## Finding the strain along [111] under uniaxial stress that gives W (bcc) a chosen mean nearest-neighbour distance

This section looks for the strain along [111] under uniaxial stress at which W (bcc) has a mean nearest-neighbour distance of 2.73 Å. A deviation of 0.01 Å is allowed. The calculations use r2SCAN in VASP. The set of possible settings is -2.25, -1.5, -0.75 and 0 %, and no others can be run.

A first run is made at 0 %. It gives 2.75 Å. So far the result is too high. Since stretching a crystal usually moves its atoms apart, the next setting should be -1.5 %. The run with -1.5 % gives 2.71 Å.

Following a straight line through the last two points, the target lies near -0.75 %. The next run is therefore at -0.75 %. It gives 2.73 Å. This is within the tolerance. The search is complete.